## Which of the crystals of three elements has the maximum zone-centre phonon frequency without LO shift we want?

Which of 15 crystals of three elements has a maximum zone-centre phonon frequency without LO shift of 179.14 cm⁻¹, within 20.00 cm⁻¹? Calculations with MACE-MPA-0+D3(BJ) in MACE 0.3.16, one candidate at a time, can find out. Known values of mean atomic mass for all candidates are collected below.

| candidate | mean atomic mass (u) |
|---|---|
| Al4SbP3 (P-43m) | 40.33 |
| MgGeO3 (C2/m) | 28.99 |
| SrTiO3 (cubic perovskite) | 36.70 |
| As2Te2S (R3m) | 87.42 |
| Li2MgO2 (P-3m1) | 14.04 |
| ZrGeO4 (P-42_1m) | 37.98 |
| GaCuSe2 (I-42d) | 72.80 |
| TiSiO4 (F-43m) | 23.32 |
| Al2TeSe (R3m) | 65.13 |
| VGaO4 (Cmmm) | 30.78 |
| LiInS2 (R-3m) | 46.47 |
| ScInO3 (R-3) | 41.55 |
| HgCdSe2 (P3m1) | 117.74 |
| CdSn5O6 (Cm) | 66.83 |
| Ta2Te2S9 (Fdd2) | 69.66 |

Guided by earlier results for crystals of three elements, the search relies on the finding that those with a higher mean atomic mass mostly show a lower maximum zone-centre phonon frequency without LO shift.

1. First up is Li2MgO2, with a result of 585.90 cm⁻¹.
2. Above the target, then. Next in line is CdSn5O6, chosen for its higher mean atomic mass of 66.83 u, and it gives 455.28 cm⁻¹.
3. Since the value is above the target, As2Te2S follows, its mean atomic mass of 87.42 u being higher. It returns 238.83 cm⁻¹.
4. Too high, then. Next is HgCdSe2, whose mean atomic mass of 117.74 u is higher, and it yields 170.78 cm⁻¹.

That matches the target of 179.14 cm⁻¹, so this crystal is the one sought.